### Matching a wanted density within crystals of space group P6_222

There are 8 crystals of space group P6_222 to choose from. We want a density of 3.0 g/cm³, with a tolerance of 0.1 g/cm³. The unnamed code computes one candidate at a time with r2SCAN+D3(BJ). The following table shows the mean atomic mass for each candidate. These values are known in advance.

```
candidate,mean atomic mass (u)
SiO2,20.03
VSi2,35.70
SnO2,50.24
GeO2,34.88
ZnS,48.72
MoSi2,50.71
ZnSe,72.18
TiO2,26.62
```

The choice rests on earlier results for crystals of space group P6_222. There, a higher mean atomic mass mostly comes with a higher density.

The first calculation is for TiO2. It yields 2.3 g/cm³. This is too low. So a crystal with a higher mean atomic mass comes next. That is VSi2, with a mean atomic mass of 35.70 u. It gives 4.8 g/cm³. Draw a straight line through the last two points. It meets the target near a mean atomic mass of 29.16 u. GeO2 is closest, at 34.88 u, and yields 3.6 g/cm³. The search ends without a match. The results so far and the search rule place the wanted crystal at a mean atomic mass between 26.62 u and 34.88 u. None of the untried candidates lies in that range. The closest result is that of GeO2, at 3.6 g/cm³.